Matching a wanted energy above the bulk with one of the sheets that contain mercury

Here the search runs over crystals, not settings: 14 sheets that contain mercury, each calculated in turn with PBE+D3(BJ) in VASP, until one has an energy above the bulk of 0.50 J/m² within 0.02 J/m².

From earlier calculations we already know the layer spacing for each candidate:

```
candidate        form  layer spacing (Å)
Cd2HgCl6     2 layers             5.8962
MgHgI4       2 layers             6.3734
HgPSe3       2 layers             6.6981
HgPbTeSe     2 layers             8.4388
Hg2GeO4      2 layers             3.1715
HgSnSe2      4 layers             4.5555
HgSnTeSe     4 layers             7.9754
Hg3AsSe4I    2 layers             5.0278
Hg2PBr       3 layers             7.3354
Cd3HgBr3Cl5  2 layers             6.0840
Hg2PI        3 layers             7.6837
Hg3B2O6      2 layers             2.3639
Hg6Si2O7     2 layers             3.7087
HgSbS3       2 layers             6.9851
```

Earlier results for sheets that contain mercury show that those with a larger layer spacing mostly have a lower energy above the bulk. We use this to guide the choice.

The first candidate is Cd2HgCl6, with an energy above the bulk of 0.20 J/m². This lies below the target. A crystal with a smaller layer spacing comes next, namely Hg2GeO4 (3.1715 Å), and the result is 0.69 J/m². A straight line through the last two results puts the target at a layer spacing of about 4.2280 Å. Of the crystals left, HgSnSe2 (4.5555 Å) comes nearest, and it gives 0.51 J/m². This crystal meets the target within the tolerance, and the search ends after three runs.